### Finding the thickness of a film with (111) faces that gives NiSi2 (fluorite) a chosen work function

The question is which thickness of a film with (111) faces brings the work function of NiSi2 (fluorite) to 4.542 eV, within 0.003 eV. Calculations with PBEsol in Quantum ESPRESSO answer it. Runs are possible only at 6.2, 9.3, 12.4 and 15.6 Å.

The first run, at 15.6 Å, gives 4.621 eV. The first setting lay at the edge of the range. The resulting value was too high. The search could only continue in one direction. It continued with 9.3 Å. The value there is 4.542 eV. This is within the tolerance. The search ends.